Using GPAW with PBE+D3(BJ), we locate the biaxial strain in the (0001) plane at which W4Se3S5 (P3m1) reaches an effective hole mass of 1.212 mₑ to within 0.020 mₑ. The available settings are limited to -3, -2, -1 and 0 %.

We start at -1 % and obtain 0.930 mₑ.

Since one run alone does not reveal the direction and the value is too low, we try -2 % next and obtain 1.048 mₑ.

From a straight line through the two most recent runs, the target lies at roughly -3.4 %. At -3 %, the closest available setting, we find 1.212 mₑ.

This value is within the tolerance, which ends the search.